**Searching crystals of three elements for a target maximum zone-centre phonon frequency without LO shift**

Which of 16 crystals of three elements has a maximum zone-centre phonon frequency without LO shift of 295 cm⁻¹, within 20 cm⁻¹? We calculate the maximum zone-centre phonon frequency without LO shift one candidate at a time with PET-OMAD-S in UPET 0.3.1.

Earlier calculations give the mean nearest-neighbour distance of each candidate, listed below.

| candidate | structure | mean nearest-neighbour distance (Å) |
|---|---|---|
| TaMoSi | Fmmm | 2.548 |
| ScAlN2 | P-3m1 | 2.122 |
| AlSb3P4 | P-4m2 | 2.540 |
| Hf3Sb2S3 | P-62m | 2.601 |
| KSnP | P6_3mc | 2.810 |
| LiMoS2 | R-3m | 2.459 |
| Zn3Pt4Sn3 | P2/m | 2.598 |
| Al2CoNi | P4/mmm | 2.457 |
| Ti4SiC | Imma | 2.186 |
| Zr3Si3N8 | R3 | 1.811 |
| Zn4Se3S | P-4m2 | 2.398 |
| LiInC | P6_3/mmc | 2.398 |
| MgGa3Pt | I4mm | 2.581 |
| Hf3NbN4 | Cmmm | 2.223 |
| Ta3MoS6 | R3 | 2.423 |
| Re3S3N2 | P-62m | 2.235 |

In earlier results for crystals of three elements, the ones whose mean nearest-neighbour distance is larger mostly have a maximum zone-centre phonon frequency without LO shift that is lower, so the mean nearest-neighbour distance is a useful guide here. The search begins with TaMoSi. Its maximum zone-centre phonon frequency without LO shift is 448 cm⁻¹. The value lies above the target, and KSnP, whose mean nearest-neighbour distance of 2.810 Å is larger, is tried next. The result is 302 cm⁻¹. We have our answer: KSnP, with 302 cm⁻¹. That took two runs.